Tuning the maximum zone-centre phonon frequency without LO shift of Si3Ge (R3m) by biaxial strain in the (0001) plane

Search for the biaxial strain in the (0001) plane that brings the maximum zone-centre phonon frequency without LO shift of Si3Ge (R3m) to 514.8 cm⁻¹, within 2.0 cm⁻¹. The values are calculated with PBEsol in CP2K. The set of possible settings is fixed. It consists of -3, -1.5, 0, +1.5 and +3 %.

At 0 %, the first run gives 489.1 cm⁻¹. A second run is needed to find the direction, since the value is too low. At -1.5 % it gives 503.9 cm⁻¹. The last two runs define a straight line. It hits the target near -2.6 %. The run at -3 %, the nearest setting, gives 515.0 cm⁻¹. The target was 514.8 cm⁻¹. This result is within the tolerance, so the search ends.